Among 13 films that contain selenium, I searched for one with an ionisation energy of 6.633 eV, within 0.060 eV. The calculations used LAK in VASP, one candidate per run. The structures were not relaxed with the method used here. That step was done with LDA.

Each candidate's band gap is known from earlier calculations, as follows:

```
candidate           crystal structure                     film  band gap (eV)
Bi3SbTe5Se(010)                    Cm                    4.3 Å            1.3
BeSe(110)                 zinc blende                    3.6 Å            4.2
Ag2Se(100)                       Cmcm                    9.0 Å            1.2
TlSe(101)                      I4/mcm                   10.3 Å            0.9
CdSe(10-10)                  wurtzite                   14.8 Å            1.8
Cd2Pb5Se7(110)                      –  15 Å, Cd at the surface            0.4
CdPbTeSe(11-20)                   R3m                    8.5 Å            1.3
Zn3Cd2Se2S3(11-20)                R3m                    7.9 Å            2.7
Ge3Se2O4(101)                       –   7 Å, Se at the surface            1.2
PbSe(110)                           –  15 Å, Pb at the surface            0.5
Zn2TeSe(11-20)                   P3m1                    8.2 Å            2.7
Sn2Pb5Se7(110)                      –  15 Å, Sn at the surface            0.5
Ge2Pb5Se7(110)                      –  15 Å, Ge at the surface            0.2
```

For films that contain selenium, earlier results link the two properties. Those with a larger band gap mostly have a higher ionisation energy. I picked candidates on that basis.

The search began with CdSe(10-10). That gives 5.921 eV. Too low, so I picked Zn3Cd2Se2S3(11-20), whose band gap is larger at 2.7 eV. Its result is 6.288 eV. The result is below the target. I moved to a crystal with a larger band gap, BeSe(110) with 4.2 eV. It comes out at 6.614 eV. That settles it, after three runs in total.